The share of Mg replaced by Ca at which the volume per atom of Mg2Si (antifluorite) reaches 30.547 Å³, within 0.500 Å³, is sought by calculations with PBE in VASP. Only the settings 0, 12.5, 50, 75 and 100 % are available for runs.

A value of 21.433 Å³ results from the initial run at 0 %. 12.5 % was chosen next and gave 22.539 Å³. It was selected because the first run, made at an extreme setting, gave a value that was too low, which leaves only the settings on one side. The change was in the right direction but too small. A further step to 50 % is made and gives 25.565 Å³. Since the target was approached but not reached, the next run is made further on, at 100 %, giving 30.715 Å³. This is within the tolerance, and the search ends after four runs. Interpolation between the runs places exactly 30.547 Å³ at about 98.4 %.